# Matching a wanted ionisation energy among films that contain aluminium

The task: find among 10 films that contain aluminium one whose ionisation energy is 5.835 eV, within 0.100 eV. I worked through the candidates one at a time with SCAN in VASP. Before these calculations, I had relaxed the crystal structures with PBE.

Earlier calculations already give the band gap of each candidate, and I have collected them in the table below.

| candidate | crystal structure | film | band gap (eV) |
|---|---|---|---|
| YSc3Al2In3N9(010) | – | 7 Å, Al at the surface | 1.0 |
| AlInAs2(11-20) | R3m | 8.4 Å | 1.5 |
| Al2InAs3(010) | Imm2 | 6.2 Å | 0.4 |
| LaLu2AlO6(11-20) | – | 8 Å, Al at the surface | 4.2 |
| Al2PN(11-20) | P3m1 | 8.7 Å | 1.5 |
| AlN(110) | zinc blende | 10.9 Å | 3.0 |
| YAl3N4(100) | C2/m | 19.8 Å | 1.4 |
| VAlO4(100) | I-4m2 | 7.4 Å | 1.5 |
| MgAl2N2(11-20) | R-3m | 9.1 Å | 1.0 |
| AlGa2Sb2As(100) | Imm2 | 8.6 Å | 0.6 |

Earlier results offer a useful hint for films that contain aluminium. Those with a larger band gap mostly also have a higher ionisation energy, so I chose with that in mind. First up is LaLu2AlO6(11-20), with an ionisation energy of 7.051 eV. Since the value is too high, I chose AlN(110), with a band gap of 3.0 eV, which is smaller. The result is 5.811 eV. This is the crystal I was looking for, and the search ends after two runs.